Question: which of 10 crystals that contain tin reaches a band gap of 1.71 eV, within 0.07 eV? I answer it one calculation at a time, with PBEsol in VASP. The mean nearest-neighbour distance of every candidate is already known from earlier calculations. I list them here.

| candidate | mean nearest-neighbour distance (Å) |
|---|---|
| GaAuSnS4 (I-4) | 2.3379 |
| SnPb7Se4S4 (Cmmm) | 2.9707 |
| HfSn3O8 (P-42m) | 2.0300 |
| Hf3SnS8 (P2) | 2.4935 |
| Mg6SiSn2 (Immm) | 2.7956 |
| Si2GeSn (P-4m2) | 2.4684 |
| CoNi2AuSn4 (P2/m) | 2.5427 |
| Mg4SnTe4Se (R3m) | 2.9182 |
| SnF2 (P4_12_12) | 2.1272 |
| Rb2GeSnBr6 (P4/mmm) | 2.9837 |

Earlier results for crystals that contain tin show that those with a larger mean nearest-neighbour distance mostly have a smaller band gap. I use this to choose candidates.

I begin with Rb2GeSnBr6 and get a band gap of 0.00 eV. Below target. The next choice is Si2GeSn, with a smaller mean nearest-neighbour distance of 2.4684 Å, giving 0.23 eV. That is below the target. Next is HfSn3O8, with a smaller mean nearest-neighbour distance of 2.0300 Å. Result: 1.73 eV. So this is the one, and I stop here.